## Screening crystals that contain copper for a target density

Which of 13 crystals that contain copper has a density of 11.36 g/cm³, give or take 0.30 g/cm³? To answer this, we calculate the density of one candidate after another, using PET-OMat-S in UPET.

The following table shows the known mean atomic mass of all candidates.

| candidate | structure | mean atomic mass (u) |
|---|---|---|
| MnGaCuPt | F-43m | 96 |
| Ni4Cu5Sn3 | P3m1 | 76 |
| MgCuSeS | Pmm2 | 50 |
| Cu3Au3Sn2 | Pm | 127 |
| AlNi4CuSe8 | F-43m | 68 |
| NiCu2Ag | P2/m | 73 |
| ZrZnCu2Se4 | I-42m | 75 |
| Mn6AlCuC2 | P4/mmm | 44 |
| CsCuO | Cmcm | 71 |
| Al5CoCu | Cm | 37 |
| Cu2AuAsS4 | P-42m | 66 |
| Cu2Se | Pn-3m | 69 |
| LaMnCuGe2 | I-4m2 | 81 |

The choice of candidates is guided by earlier results for crystals that contain copper, in which a higher mean atomic mass mostly comes with a higher density. Our first choice is AlNi4CuSe8. Its density is 5.95 g/cm³. The result lies below the target. Following the rule of thumb, we pick a crystal whose mean atomic mass is higher, namely Cu3Au3Sn2 (127 u), and obtain 12.18 g/cm³. The result lies above the target. Following the rule of thumb, we pick a crystal whose mean atomic mass is lower, namely MnGaCuPt (96 u), and obtain 11.26 g/cm³. This matches the target of 11.36 g/cm³, so the search stops after three runs.